Identification of a crystal with a specified band gap among crystals of space group I-4m2

Among 9 crystals of space group I-4m2, a crystal is sought whose band gap is 1.602 eV, to within 0.080 eV. For this purpose the band gap is calculated candidate by candidate with PBE+D3(BJ) using Quantum ESPRESSO.

From earlier calculations, the mean nearest-neighbour distance is known for each of the candidates. The table below gives these values.

```json
[
  {"candidate": "Si2CO2", "mean nearest-neighbour distance (Å)": 1.72},
  {"candidate": "SiO2", "mean nearest-neighbour distance (Å)": 1.62},
  {"candidate": "RbMg2AsSe", "mean nearest-neighbour distance (Å)": 2.67},
  {"candidate": "Si5Ge2C3", "mean nearest-neighbour distance (Å)": 2.01},
  {"candidate": "AlIn2As2P", "mean nearest-neighbour distance (Å)": 2.51},
  {"candidate": "Zn5Se3S2", "mean nearest-neighbour distance (Å)": 2.38},
  {"candidate": "ZnCd2Te3", "mean nearest-neighbour distance (Å)": 2.74},
  {"candidate": "Au2BrCl", "mean nearest-neighbour distance (Å)": 2.35},
  {"candidate": "Ge2CO2", "mean nearest-neighbour distance (Å)": 1.85}
]
```

Earlier results for crystals of space group I-4m2 show that those with a larger mean nearest-neighbour distance mostly have a smaller band gap. This is used to guide the choice of candidates.

A value of 0.628 eV results for AlIn2As2P, the first candidate.

This result is too low, so a crystal with a smaller mean nearest-neighbour distance is taken next: Au2BrCl, with a mean nearest-neighbour distance of 2.35 Å. It gives 1.591 eV.

This crystal is therefore the one that was sought, and the search ends.